Screening crystals of space group P-3m1 that contain selenium for a wanted value of density of states near the Fermi level

Here I look among 9 crystals of space group P-3m1 that contain selenium for one with a density of states near the Fermi level of 0.202 states/eV per atom within 0.010 states/eV per atom, calculating each candidate in turn with r2SCAN in VASP 6.6.1.

The table lists the mean atomic mass, which I already have for all candidates.

```
candidate   mean atomic mass (u)
ZnCd2TeSe2                  96.0
GaAuSe2                    106.2
Bi2SbSe3                   129.4
Mg2ZnTeSe2                  66.6
Zn3TeSe2                    80.3
Cd3Te2Se                   111.9
AlAuSe2                     95.5
Cd3SeO2                     74.7
PdPtSe2                    114.9
```

Among crystals of space group P-3m1 that contain selenium, a higher mean atomic mass has mostly gone with a higher density of states near the Fermi level in earlier results, and this guides my choice.

For Mg2ZnTeSe2, my first candidate, I obtain 0.046 states/eV per atom. To bring the value up I need a higher mean atomic mass, so I calculate Zn3TeSe2 (80.3 u) and find 0.198 states/eV per atom. This crystal is the answer, and I need no further candidates.